**A search of crystals of four elements for a given density**

Which of the 12 crystals of four elements has a density of 4.7 g/cm³? A result within 0.2 g/cm³ is accepted, and the density is obtained for each candidate separately from r2SCAN calculations in the unnamed plane-wave code.

The following table gives the known mean atomic mass of every candidate.

```
candidate	mean atomic mass (u)
HfNbMoC (P-6m2)	94.8
ScPSe2S2 (C2)	49.7
Li2ScInO4 (I-4m2)	29.7
MgZnSnO3 (P3m1)	42.7
TaNb2CN2 (P3m1)	67.8
MgTiCo6C2 (P4/mmm)	45.0
Zn2AlAgSe4 (I-42m)	72.7
GaInSbN (R3m)	80.1
TaNbVN3 (Amm2)	61.1
HfTiNb2Si8 (Cm)	53.1
SrLi2Ta2Te7 (I4/mmm)	113.0
Ti2CdGeO6 (R3)	37.7
```

Among crystals of four elements, a higher mean atomic mass has mostly been found to go with a higher density. The choice of candidates is guided accordingly. Zn2AlAgSe4 is calculated first. The result is 5.1 g/cm³. The value lies above the target. A candidate with a lower mean atomic mass is therefore needed, and TaNbVN3, with 61.1 u, is calculated, giving 10.0 g/cm³. The outcome for TaNbVN3 moves away from the target, so the mean atomic mass is seen to be an imperfect guide. The search is continued with the remaining candidates. A value above the target calls for a crystal with a lower mean atomic mass. The choice falls on Ti2CdGeO6 (37.7 u), which yields 5.1 g/cm³. A straight-line estimate gives a mean atomic mass of approximately 35.8 u for the target. Of the candidates left, Li2ScInO4 lies nearest, at 29.7 u, and a value of 4.7 g/cm³ is found. This crystal is therefore the one sought, and the search is ended.